We now ask which of 12 crystals that contain cadmium has a shear modulus of 7.1 GPa, within 0.9 GPa. The shear modulus is calculated with MACE-MPA-0 in MACE 0.3.16, one candidate at a time. From earlier calculations, the volume per atom of each candidate is already known. The values are listed below.

\begin{tabular}{lrr}
\hline
candidate & structure & volume per atom (Å³) \\
\hline
CaCdC2O6 & P2\_1/c & 12.674 \\
La2CdS4 & spinel & 29.263 \\
Mg10CdPb & P-62m & 23.154 \\
Na6CdSn2 & C2/m & 29.637 \\
MgZn3Cd2O6 & P3m1 & 13.792 \\
MnCdSe2 & R-3m & 22.192 \\
NaGaCd2 & F-43m & 22.629 \\
CdSnO3 & Pca2\_1 & 12.875 \\
MgCdCu2O4 & Pm & 12.992 \\
MgCdSi2As2P2 & C2 & 22.837 \\
MgZn3Cd2O6 & C2 & 13.759 \\
Mg2ZnCdS2O2 & Pm & 17.732 \\
\hline
\end{tabular}

Earlier results for crystals that contain cadmium show that those with a larger volume per atom mostly have a lower shear modulus. We use this to guide the choice of candidates.

For MgZn3Cd2O6 (P3m1), the first crystal we calculate, the shear modulus is 28.8 GPa. The result is above the target. We therefore choose a candidate with a larger volume per atom, namely Mg10CdPb at 23.154 Å³, and obtain 14.9 GPa. From a linear estimate based on the last two runs, the target should lie at a volume per atom near 28.407 Å³. The closest candidate left is La2CdS4, with 29.263 Å³. Its result is 15.9 GPa. The result for La2CdS4 moved away from the target, against the rule of thumb, so the volume per atom is not all that counts. We continue the search. We are above the target, and a crystal with a larger volume per atom comes next: Na6CdSn2, at 29.637 Å³. Its result is 6.6 GPa. Since this falls within the tolerance, this crystal is the answer, found after four runs.